This section searches 9 crystals of space group P1 that contain nitrogen for one whose bulk modulus is 63.63 GPa, within 3.00 GPa. Each candidate is calculated separately with PET-OMat-S in UPET 0.3.1. The table below lists the formation energy of each candidate as obtained in earlier calculations.

```
candidate,formation energy (eV/atom)
Zn5CdW2N8,-0.2419
Mg4Si3GeN8,-1.0776
YGa9In2N12,-0.4494
Y2Al3GaN6,-1.3204
ZrHf2Si3N8,-1.1929
YSc2GaN4,-1.3658
CrW4MoN6,-0.3325
Ga6As3PN2,-0.2957
In5AsP3N,-0.1107
```

In selecting candidates, use was made of the observation that crystals of space group P1 that contain nitrogen with a higher formation energy mostly have a lower bulk modulus, according to earlier results.

Ga6As3PN2 is calculated first and gives 85.24 GPa.

Since the result is too high, In5AsP3N is chosen next for its higher formation energy of −0.1107 eV/atom. Its calculated value is 61.55 GPa.

This crystal is therefore the one sought.